At which biaxial strain in the (0001) plane does the in-plane stress of Si3Ge3N8 (R3) reach −4.34 GPa, within 0.80 GPa? Calculations with PET-MAD-S 1.6+D3(BJ) in UPET 0.3.1 are used to answer this. Calculations are available at -1.5, -0.75, +0.75 and +1.5 % and at no other settings.

The first run, at +0.75 %, gives 4.14 GPa.

It is known that more stretching needs more tensile stress. Given a value that is too high, the search turns to −0.75 %, where the result is −4.32 GPa. This lies within the tolerance of the target, and the search ends after two runs.